Goal: find the strain along [0001] under uniaxial stress at which the uniaxial stress of CrSi2 (P6_422) equals 8.8 GPa to within 1.0 GPa. Method: r2SCAN calculations in VASP 6.6.1. The available settings are -2.4, -1.2, +1.2 and +2.4 %. Values between them cannot be run.

The first setting tried is −2.4 %, which gives −10.7 GPa. The next run uses +1.2 % and gives 4.7 GPa. This choice follows from two facts: the value so far is too low, and more stretching needs more tensile stress. The linear estimate from the last two runs is about +2.2 %. At +2.4 %, the nearest available setting, the result is 8.9 GPa. The result meets the target of 8.8 GPa within the tolerance. The search stops here.